Question: at which strain along [010] under uniaxial stress does the volume per atom of Nb2O5 (C2/m) reach 14.79 Å³, within 0.01 Å³? Calculations with SevenNet-l3i5 in SevenNet 0.13.0 answer it. Settings are limited to 0, +0.5, +1 and +1.5 %.

The first run, at 0 %, gives 14.70 Å³. Because stretching a crystal usually gives it more volume, a value that is too low points to +1 % as the next setting. It gives 14.76 Å³. The linear estimate from the last two runs is about +1.50 %, so the next run is at +1.5 %, the nearest setting: 14.79 Å³. That meets the target: at +1.5 %, the result is 14.79 Å³, after three runs.